Finding the biaxial strain in the (010) plane that gives Cu2AuPd6Sn3 (Pmmm) a chosen volume per atom

Using BEEF-vdW in VASP 6.6.1, we look for the biaxial strain in the (010) plane at which Cu2AuPd6Sn3 (Pmmm) has a volume per atom of 16.675 Å³, give or take 0.010 Å³. Runs are limited to -2.25, -1.5, -0.75 and 0 %, and no other setting can be chosen.

We start at 0 % and obtain 16.752 Å³.

The current value is too high. Since stretching a crystal usually gives it more volume, the next setting has to lie on the side that corrects this, which is -1.5 %. It gives 16.608 Å³.

Drawing a straight line through the last two results, we expect the target near -0.80 %. We run the closest available setting, -0.75 %, and get 16.678 Å³.

Since this is close enough to 16.675 Å³, within the tolerance, no further runs are needed. The search took three runs in total.